The search covers 15 crystals that contain carbon and seeks a band gap of 1.5 eV, within 0.1 eV, using PBE+D3(BJ) in GPAW for one candidate after another. Earlier calculations provide the mean nearest-neighbour distance of every candidate. The table shows these values.

| candidate | structure | mean nearest-neighbour distance (Å) |
|---|---|---|
| Si4PbC5 | I-4 | 1.922 |
| BaGeCO | P3m1 | 2.095 |
| Ti2CS2 | I4/mmm | 2.229 |
| Li2Be2TeC | P4mm | 2.113 |
| ZnCO3 | R-3c | 1.460 |
| TaPC2 | P3m1 | 1.950 |
| Li2Be2CS | P4mm | 2.048 |
| Cd2C | antifluorite | 2.510 |
| VBiC2 | R3m | 2.018 |
| NbBiC2 | R3m | 2.117 |
| TaSbC2 | R3m | 2.093 |
| MoTeC | Cmc2_1 | 2.200 |
| Ti2CO2 | I-4m2 | 1.881 |
| Si4GeC5 | I-4 | 1.895 |
| NbBiC2 | P3m1 | 2.186 |

For crystals that contain carbon, earlier results link a larger mean nearest-neighbour distance to a smaller band gap in most cases. The choice of the next candidate follows this trend.

The first candidate is Li2Be2TeC. Its band gap is 0.0 eV.

The result falls short of the target. The search moves to a smaller mean nearest-neighbour distance and takes Si4GeC5 (1.895 Å), which gives 1.5 eV.

This crystal meets the target of 1.5 eV, so no further candidate follows.